We look among 9 crystals that contain aluminium for an elastic constant C33 of 209 GPa within 3 GPa, calculating one candidate after another with PET-OMat-S in UPET.

Each candidate's formation energy, taken from earlier calculations, is listed below.

```
candidate,formation energy (eV/atom)
Al3CoNi (R3m),-0.07
Al7Co2Cu3Ru2 (P4mm),-0.45
Al2GaIn3N6 (P31m),-0.45
Al6Cu2Ru (P-3m1),-0.23
AlCu8 (I4/mmm),-0.08
Al4SbAsP2 (R3m),-0.42
Al6SbAs5 (P3m1),-0.40
Al2NiCu (P4/mmm),-0.44
Al6Cu3PtRu2 (P4/mmm),-0.54
```

The choice is guided by earlier results for crystals that contain aluminium: a higher formation energy mostly means a lower elastic constant C33.

First: Al4SbAsP2, giving 137 GPa. The result is too low. Al6Cu3PtRu2, with the lower formation energy of -0.54 eV/atom, follows and gives 207 GPa. The result meets 209 GPa within the tolerance, and this crystal is the one looked for.